The aim was to find the biaxial strain in the (0001) plane at which GaIn3O6 (R3) attained a volume per atom of 11.838 Å³ within 0.020 Å³. Calculations were performed with PBEsol in VASP 6.6.1. Only the settings -3, -2, -1 and 0 % were available for the calculations.

A first calculation was performed at −2 % and yielded 11.708 Å³.
Because stretching a crystal usually gives it more volume and the last result was too low, the search proceeded to −1 %. This run gave 11.825 Å³.
The result was accordingly accepted as matching the target of 11.838 Å³, and the search was stopped.